How I found the share of Ca replaced by Sr for a chosen mean nearest-neighbour distance in Ca3AsBr3 (Pm-3m)

At what share of Ca replaced by Sr does Ca3AsBr3 (Pm-3m) reach a mean nearest-neighbour distance of 3.10 Å, within 0.01 Å? I worked it out with PBEsol calculations in CP2K 2026.2. The only settings I can do runs at are 0, 33.3, 66.7 and 100 %.

At 66.7 % the first calculation gives 3.03 Å. This is below the target, but one run isn't enough to know where to go, so the second run was at 0 %, giving 2.94 Å. The change moved away from the target, so the next run was at 100 %, in the other direction, which gives 3.10 Å. This is close enough to 3.10 Å, so no further runs were needed.